# The density of CaSeO3 (Pnma) as a function of share of Se replaced by S

We look for the share of Se replaced by S at which the density of CaSeO3 (Pnma) reaches 3.46 g/cm³, within 0.04 g/cm³, using MACE-MPA-0 in MACE 0.3.16. The available settings are 0, 25, 50, 75 and 100 %, and runs are limited to these.

First, at 50 %: 3.26 g/cm³. Since the result falls short and a single run cannot show the direction, we probe 100 %. The result is 2.79 g/cm³. The linear estimate from the last two runs is about 29 %. At 25 %, the nearest setting available, the result is 3.48 g/cm³. This lies within the tolerance of the target, so the search ends after three runs.